Which of 11 crystals that contain boron has a minimum direct gap of 2.615 eV, within 0.200 eV? We calculate the minimum direct gap of one candidate at a time with PBE0 in VASP. The structures come from an earlier relaxation with PBEsol.

The mean atomic mass of every candidate is already known, as the table below lists.

| candidate | mean atomic mass (u) |
|---|---|
| AlBPN (P3m1) | 20.7 |
| BAs (zinc blende) | 42.9 |
| Ga2InB2N5 (I-4m2) | 34.6 |
| Al3BN4 (Pm) | 18.5 |
| AlBO3 (R-3c) | 17.2 |
| InBPN (P3m1) | 42.7 |
| B2SbAs (P-4m2) | 54.6 |
| AlGaB2N4 (Cm) | 21.8 |
| InBO3 (R-3c) | 34.7 |
| GaInB2N4 (Cm) | 32.8 |
| GaBPN (P3m1) | 31.4 |

Earlier results for crystals that contain boron show that those with a higher mean atomic mass mostly have a smaller minimum direct gap. This trend guides the choice of candidates.

First up is Al3BN4, yielding 6.415 eV. Since the value lies above the target, we choose InBO3 for its higher mean atomic mass, 34.7 u. Its result is 5.926 eV. To bring the value down, we try B2SbAs, with a mean atomic mass of 54.6 u, which is higher. It returns 2.181 eV. That is too low, so we pick a crystal with a lower mean atomic mass: BAs, with 42.9 u. It gives 4.860 eV. The search rule and the data collected over four runs agree on where to look: a mean atomic mass between 42.9 u and 54.6 u. The list of untried candidates, however, holds nothing in that interval, and the search ends there. Of all the crystals tested, B2SbAs comes closest, with 2.181 eV.